Target: a lattice parameter c of 7.7898 Å for FeCoPt (Imm2), tolerance 0.0040 Å. Variable: pressure. Calculations: PET-OMat-S in UPET 0.3.1. The set of permitted settings is 0, 2, 4 and 6 GPa. Runs outside this set are not possible.

Starting at 2 GPa, the calculation gives 7.7500 Å. Pressure usually shortens the lattice parameters. With the value too low, this points to 0 GPa as the next setting. Result: 7.7899 Å.

This satisfies the tolerance, so no further runs are needed. Total: two runs. For reference, interpolating between runs gives about 0.01 GPa for exactly 7.7898 Å.